The question is which pressure brings the density of CoPtW2 (Pmm2) to 18.319 g/cm³, within 0.020 g/cm³. It is answered with r2SCAN in GPAW. The data set covers 0, 2, 4 and 8 GPa and no other settings.

We start at 4 GPa. This gives 18.394 g/cm³.

Because pressure raises the density, a value that is too high calls for a move to 2 GPa. The run with 2 GPa gives 18.277 g/cm³.

The results for 2 GPa and 4 GPa lie on either side of 18.319 g/cm³. No setting lies between them. Neither result is within the tolerance. The best one is 2 GPa, which gives 18.277 g/cm³. A straight line gives about 2.7 GPa for the target.